On the choice of biaxial strain in its plane that gives GeBi2Te4 (single layer) a desired mean nearest-neighbour distance

Calculations with PBE in VASP are used to determine the biaxial strain in its plane at which GeBi2Te4 (single layer) attains a mean nearest-neighbour distance of 3.058 Å, to within 0.003 Å. Runs are possible at no settings other than 0, +1.5, +3 and +6 %, so the question can be answered only to within the spacing of this set.

The first run, at 0 %, gives 3.041 Å.

It is known that stretching a crystal usually moves its atoms apart. With the current value too low, this fixes the side on which the search must continue, and the run with +1.5 % returned 3.056 Å. With this value inside the tolerance, the search comes to an end.